The question was which of 11 crystals of three elements has a Young's modulus of 91 GPa, within 3 GPa. I calculated the Young's modulus one candidate at a time with LDA in CP2K 2026.2. I have listed the mean nearest-neighbour distance for every candidate below, as known from earlier calculations.

| candidate | mean nearest-neighbour distance (Å) |
|---|---|
| Al4AsP3 (P3m1) | 2.37 |
| InBiSe3 (C2/m) | 2.75 |
| Hg5TeSe4 (I-4m2) | 2.66 |
| Rb4TiSe4 (P-43m) | 2.82 |
| GaInP2 (P3m1) | 2.40 |
| LaSnPb2 (P4/mmm) | 3.38 |
| SnPb3Te4 (Cmmm) | 3.15 |
| ScInN2 (P-4m2) | 2.09 |
| Al2InAs3 (P3m1) | 2.46 |
| Sn3PbS4 (Pm-3m) | 2.86 |
| In2BSb3 (I-4m2) | 2.57 |

For crystals of three elements, previous results suggest that the mean nearest-neighbour distance and the Young's modulus mostly move in opposite directions. Candidates with a larger mean nearest-neighbour distance should therefore have a lower Young's modulus, and I chose on that basis. Starting with GaInP2, I got a Young's modulus of 106 GPa. The value was above the target. Going to a larger mean nearest-neighbour distance meant In2BSb3, at 2.57 Å, which gave 66 GPa. Going by a straight line through the last two results, a mean nearest-neighbour distance of about 2.46 Å should hit the target. That made Al2InAs3, with 2.46 Å, the next choice, and it gave 94 GPa. That matches the target of 91 GPa, so the search among the crystals ended here after three runs.